Which of 11 crystals that contain indium has a minimum direct gap of 0.82 eV, within 0.09 eV? The minimum direct gap is calculated for one candidate at a time. The calculations use r2SCAN in GPAW 26.7.0. Earlier calculations give the formation energy of each candidate. The table lists them.

| candidate | structure | formation energy (eV/atom) |
|---|---|---|
| NaInSe2 | R-3m | -1.0096 |
| YAlIn2N4 | Pmm2 | -0.6254 |
| AlGaIn6Te8 | Amm2 | -0.3990 |
| InAgSe2 | I-42d | -0.5324 |
| Sc3InO6 | Pm | -3.2048 |
| Ga5InSb5As | Cm | -0.2548 |
| ZnInAsSe | R3m | -0.5778 |
| AlGaIn4As6 | Cm | -0.4299 |
| Sc5InN6 | P2/m | -1.7946 |
| AlIn3O6 | R3 | -2.1429 |
| AlInSe3 | R-3 | -0.7819 |

Earlier results for crystals that contain indium show a trend. Those with a higher formation energy mostly have a smaller minimum direct gap. This guides the choice. Start with Ga5InSb5As. The calculation gives 0.17 eV. The result is below the target. A crystal with a lower formation energy is needed. AlInSe3 has a formation energy of -0.7819 eV/atom, and it gives 0.87 eV. This is the crystal we were looking for.